Searching crystals that contain sodium for one with the wanted net spin moment per atom

Among 8 crystals that contain sodium, the aim was to find one whose net spin moment per atom is 0.055 μB, give or take 0.010 μB. Each candidate was calculated in turn with PBE, using SIESTA 5.4.2.

Earlier calculations already give us the density of states near the Fermi level for every candidate, listed here:

| candidate | structure | DOS within 0.2 eV of the Fermi level (states/eV per atom) |
|---|---|---|
| NaCrWS4 | P2/m | 0.303 |
| NaNbCrS4 | P2/m | 0.270 |
| Ba2NaOsO6 | Fm-3m | 0.498 |
| NaVS2 | P-3m1 | 1.091 |
| Na2MnZnO4 | P-6m2 | 0.514 |
| NaNiO2 | P6_3/mmc | 0.503 |
| NaCrF3 | Cmcm | 0.530 |
| NaVS2 | R3m | 1.077 |

Earlier results for crystals that contain sodium show that those with a higher density of states near the Fermi level mostly have a larger net spin moment per atom, and I used that to guide the choice.

For NaVS2 (P-3m1), the first candidate, the net spin moment per atom came out as 0.500 μB. Too high, so I moved to a crystal with a lower density of states near the Fermi level, namely Ba2NaOsO6 (0.498 states/eV per atom), which gave 0.055 μB. This crystal fits the target, so no further candidates needed checking.